We want to find the biaxial strain in the (0001) plane at which WMoSeS3 (P3m1) has a band gap of 0.496 eV, within 0.040 eV. To find it, we use calculations with GFN1-xTB, carried out in tblite. Calculations are available only at the following settings: -2, -1, 0, +1 and +2 %.

At 0 %, the first calculation gives 0.700 eV. The result is too high, but one run says nothing about the direction. A second run at -1 % gives 0.910 eV. A linear estimate from the last two runs puts the target at about +1.0 %. The nearest setting we can use is +1 %, and it gives 0.507 eV. The result lies within the tolerance, so no further runs are needed.